**Finding the biaxial strain in the (100) plane that gives HfPtS4 (P2/m) a chosen density**

In this part I wanted to find out at which biaxial strain in the (100) plane the density of HfPtS4 (P2/m) reaches 7.354 g/cm³, within 0.020 g/cm³. To answer this I ran calculations with PBE+D3(BJ) in VASP. The settings available to me were -3.6, -2.4, -1.2 and 0 %, and no others.

At 0 %, where I began, the value came out as 7.034 g/cm³. Because stretching a crystal usually lowers its density, and my value was too low, I tried −2.4 % next and obtained 7.241 g/cm³. I drew a straight line through my last two results, which crosses the target near −3.7 %. The nearest setting available was −3.6 %, giving 7.354 g/cm³. Since this lies within the tolerance, I took it as the final result and stopped.